## Searching crystals of space group P4/mmm for a target maximum atomic spin moment

Which of 12 crystals of space group P4/mmm has a maximum atomic spin moment of 6.6 μB, within 0.2 μB? The maximum atomic spin moment is calculated for one candidate at a time. The calculations use PBE+U in VASP. Earlier calculations give the volume per atom of each candidate. The table lists them.

```
candidate,volume per atom (Å³)
Rb3Fe2CoF9,15.06
Ca2YFe3O8,12.50
Ca4MnRuO8,12.46
Gd2In8Fe,24.07
Gd4Mn3Ga8Sn8,21.57
Sr2YNi3O8,12.14
Rb3Mn2PbF9,18.59
Eu2MnGa8,20.36
SrV2TlO6,11.97
K3NiCu2F9,13.58
KSr2V3O10,13.20
BaLaNi2O5,13.66
```

Among crystals of space group P4/mmm, a larger volume per atom mostly goes with a larger maximum atomic spin moment. Earlier results show this. We use it to pick the next candidate.

Rb3Fe2CoF9 is calculated first. The result is 3.8 μB.

This lies below the target. A larger volume per atom should help. Eu2MnGa8 is taken next, with a volume per atom of 20.36 Å³. The result is 6.7 μB.

This crystal meets the target of 6.6 μB. The search is complete.